**Picking out a crystal with the right maximum zone-centre phonon frequency without LO shift from crystals that contain niobium**

The task is to pick, from 11 crystals that contain niobium, a crystal whose maximum zone-centre phonon frequency without LO shift is 211.0 cm⁻¹, give or take 20.0 cm⁻¹. Each candidate is calculated in turn with MACE-MPA-0, using MACE 0.3.16. To guide the search, we can use the mean atomic mass, which is known for all candidates. Here it is:

| candidate | structure | mean atomic mass (u) |
|---|---|---|
| Ta3Nb4P7 | C2/m | 80.81 |
| Nb4CN3 | Cmmm | 53.21 |
| NbRuSb | half-Heusler | 105.25 |
| TiNbAlO6 | P4_2nm | 29.31 |
| Nb2W3 | Fmmm | 147.47 |
| TiNbAl2 | Pmmm | 48.68 |
| BaSrZrNbO6 | Pmmm | 50.51 |
| LuNbC2 | R-3m | 72.97 |
| Ca2LaNbO6 | P4/mmm | 40.80 |
| Nb2SeS | P-6m2 | 74.21 |
| TaNbC2 | P-3m1 | 74.47 |

Among crystals that contain niobium, a higher mean atomic mass mostly goes together with a lower maximum zone-centre phonon frequency without LO shift, as earlier results show. This gives us a useful hint for choosing the next candidate.

1. We start with BaSrZrNbO6, whose maximum zone-centre phonon frequency without LO shift comes out as 620.7 cm⁻¹.
2. The result is above the target. Moving to a higher mean atomic mass leads to NbRuSb, whose mean atomic mass is 105.25 u. The calculation gives 229.5 cm⁻¹.

That is within the tolerance, which means we have found the crystal we wanted.